This search varies the strain along [1-100] under uniaxial stress for MgZn3Cd2Se6 (P31m). The target is a volume per atom of 23.929 Å³, give or take 0.010 Å³. The calculations use PET-OMAD-S+D3(BJ) in UPET 0.3.1. The settings available for runs are -1.2, 0, +1.2 and +2.4 %, and no others.

The first run, at 0 %, gives 24.033 Å³. So far the result is too high. Since stretching a crystal usually gives it more volume, the next run uses −1.2 %. The result is 23.932 Å³. This is within the tolerance of the target, 23.929 Å³. The search ends here, after two runs.